For NiCu3Ag2Sn2 (Pm), which strain along [010] under uniaxial stress brings the mean nearest-neighbour distance to 2.68 Å, within 0.01 Å? Each trial is a PBE calculation in VASP. The available settings are -4.5, -3, -1.5 and 0 %. There are no runs at any other setting.

We start at -4.5 %. That gives 2.64 Å. Current value: too low. The physics says that stretching a crystal usually moves its atoms apart, so the next setting is -3 %, and it yields 2.66 Å. A straight line through the last two runs reaches the target at about -1.5 %. The nearest available setting is -1.5 %, which gives 2.68 Å. That meets the target of 2.68 Å within the tolerance, which ends the search.